This section describes a search over 12 crystals that contain caesium. The target is a Young's modulus of 17.6 GPa, with a tolerance of 2.0 GPa, and each Young's modulus is computed with MACE-MPA-0+D3(BJ) in MACE, one candidate at a time.

The table below gives the formation energy for each candidate, taken from earlier calculations.

| candidate | formation energy (eV/atom) |
|---|---|
| Cs2BiSbO4 (C2) | -1.63 |
| CsRbPb2Cl6 (P4/mmm) | -1.69 |
| CsScHf2O6 (Amm2) | -3.27 |
| Cs2RbI3 (I4/mmm) | -1.80 |
| CsCdAs3O6 (R3) | -1.41 |
| CsRbPb2Br6 (P4/mmm) | -1.52 |
| CsRb3As4O8 (Pm) | -1.69 |
| Cs2Pb2BrCl5 (I4/mmm) | -1.70 |
| Cs2ZnS2O6 (R-3m) | -1.75 |
| Cs2Pb2Br3Cl3 (Fmmm) | -1.64 |
| CsSnBr2Cl (P4/mmm) | -1.57 |
| Cs2MgS2O6 (R-3m) | -2.01 |

In crystals that contain caesium, as earlier results show, the Young's modulus mostly decreases as the formation energy becomes higher. This served as our guide in the search.

First we calculate Cs2Pb2Br3Cl3 and obtain 25.2 GPa.

Since the value is too high, the next choice is CsSnBr2Cl, with a higher formation energy of -1.57 eV/atom. Its result is 27.5 GPa.

With CsSnBr2Cl the value went the wrong way, contrary to the rule of thumb. This shows that the formation energy alone does not decide the result, and the search goes on. Since the value is too high, the next choice is CsCdAs3O6, with a higher formation energy of -1.41 eV/atom. Its result is 17.4 GPa.

This crystal therefore meets the requirement, which completes the search after three runs.